Calculations with rVV10 in the unnamed code, done for one candidate at a time, are used to find which of 10 crystals of space group P-1 that contain sulfur has a maximum zone-centre phonon frequency without LO shift of 550.1 cm⁻¹, within 90.0 cm⁻¹. Listed below is the volume per atom for each candidate, as found in earlier calculations.

| candidate | volume per atom (Å³) |
|---|---|
| H2C7S6 | 15.16 |
| H2C9S2Br2N2 | 14.24 |
| C4S3Br4 | 22.34 |
| PdPtS4O10 | 14.72 |
| H6C14SN2OF2 | 10.93 |
| H2C9S2I2N2 | 15.73 |
| In2SiS3 | 26.18 |
| H2C6S2I2O | 16.72 |
| C4S3F4 | 15.64 |
| H11C23S2O2F5 | 10.51 |

In earlier results for crystals of space group P-1 that contain sulfur, those with a larger volume per atom were mostly the ones with a lower maximum zone-centre phonon frequency without LO shift. This is used to pick the next candidate. The search begins with H2C7S6, which gives 3089.7 cm⁻¹. For In2SiS3, chosen for its larger volume per atom of 26.18 Å³ after a result that was too high, the calculation gives 531.1 cm⁻¹. This is the crystal that was looked for, and the search ends here.